**Finding the biaxial strain in the (001) plane that gives Fe2Co2NiPt (Amm2) a target in-plane stress**

We look for the biaxial strain in the (001) plane at which Fe2Co2NiPt (Amm2) has an in-plane stress of -1.413 GPa, within 0.100 GPa, using PBE calculations in VASP 6.6.1. Calculations are available only at the following settings: -2, -1, +1 and +2 %.

The search begins at -1 %, with a result of -1.116 GPa. The value so far is too high. Since more stretching needs more tensile stress, the next run moves to -2 %, which gives -1.669 GPa. The search ends without a match. Settings -2 % and -1 % are neighbours, and their results enclose the target of -1.413 GPa, yet both miss the tolerance. Closest is -2 % at -1.669 GPa. Linear interpolation places the target near -1.5 %.